**Search among crystals of space group P4/nmm for a set mean nearest-neighbour distance**

The aim is to find, among 10 crystals of space group P4/nmm, one with a mean nearest-neighbour distance of 2.65 Å to within 0.02 Å. Each candidate is calculated in turn with PBE+D3(BJ) in GPAW 26.7.0. The following table gives the known mean atomic mass for all candidates.

\begin{tabular}{lr}
\hline
candidate & mean atomic mass (u) \\
\hline
GaAuS2 & 83 \\
InAs & 95 \\
InSb & 118 \\
HfSiS & 80 \\
As2Se2O & 65 \\
GaAuTe2 & 130 \\
MoSO & 48 \\
BiIO & 117 \\
GaAuSe2 & 106 \\
SnO & 67 \\
\hline
\end{tabular}

Among crystals of space group P4/nmm, a higher mean atomic mass has mostly gone with a larger mean nearest-neighbour distance in earlier results, and the search uses this as a guide.

Starting with BiIO, we obtain 2.69 Å. The result exceeds the target. We move to a lower mean atomic mass and take GaAuSe2 (106 u), which yields 2.65 Å. This crystal falls within the tolerance and is therefore the match. The search took two runs.